### Finding a crystal with a chosen effective electron mass among crystals that contain aluminium

Task: among 12 crystals that contain aluminium, find one with an effective electron mass of 0.49 mₑ, within 0.02 mₑ. I compute one candidate at a time, using PBEsol in Quantum ESPRESSO 7.5. The band gap of every candidate is already known from earlier calculations. I list them here.

```
candidate   structure  band gap (eV)
AlP          wurtzite          1.817
LaYAl2O6        Fm-3m          3.060
AlGaB2P4        P-42m          0.601
Al2Ga3InN6      P-4m2          1.468
AlAgTe2         P-4m2          0.543
Al2GaInS6          R3          1.611
ZnAl2S4        spinel          2.359
Na3AlF6         Fm-3m          5.927
ScAlGa2S6          R3          1.443
YAl2GaN4           Cm          2.119
AlGaInAs3        Imm2          0.434
AlGa4As4P       I-4m2          0.907
```

Among crystals that contain aluminium, a larger band gap has mostly gone with a larger effective electron mass in earlier results. This guides my choice.

I begin with YAl2GaN4 and get an effective electron mass of 0.24 mₑ.

Too low a result was obtained, and the next candidate, LaYAl2O6, was picked for its larger band gap of 3.060 eV. Its result is 0.49 mₑ.

This crystal fits, which ends the search.